Sc (hcp): determination of the biaxial strain in the (10-10) plane that yields a target Fermi velocity

The target is a Fermi velocity of 2.220 ×10⁵ m/s for Sc (hcp), with an accepted deviation of 0.010 ×10⁵ m/s. The required biaxial strain in the (10-10) plane is found from a series of rVV10 calculations in Quantum ESPRESSO. These calculations were performed on structures that had already been relaxed at the r2SCAN level. Runs are possible at the following settings only: 0, +0.75, +1.5 and +2.25 %.

A first calculation at 0 % yields 2.290 ×10⁵ m/s. The first run was made at the extreme setting of the range, and the value obtained there was too high. Only settings on one side remain, so +1.5 % is run next. It gives 2.195 ×10⁵ m/s. The runs at 0 % and +1.5 % lie on either side of the target, so an intermediate setting of +0.75 % is used. This gives 2.244 ×10⁵ m/s. The search is closed without a setting that meets the tolerance. For +0.75 % and +1.5 %, neighbouring settings, the results enclose the target of 2.220 ×10⁵ m/s, but both miss it by more than allowed. +0.75 % gives the closer result, 2.244 ×10⁵ m/s. From a linear fit through the two results, about +1.12 % is estimated for the target.